The goal is a density of 6.340 g/cm³ for Ge2As2Te5 (P-3m1), with a tolerance of 0.008 g/cm³, and the setting we vary is the biaxial strain in the (0001) plane. Each run is a rev-vdW-DF2 calculation in Quantum ESPRESSO. Runs exist for -3, -2, -1 and 0 %. Those are the only settings we can pick from.

Starting at 0 %, the result is 6.233 g/cm³. The current value is too low. It is known that stretching a crystal usually lowers its density. Following that, the next setting is -2 %, with a result of 6.341 g/cm³.

That meets the target of 6.340 g/cm³ within the tolerance. The search took two runs in total. For exactly 6.340 g/cm³, interpolation between the runs gives a setting of about -1.98 %.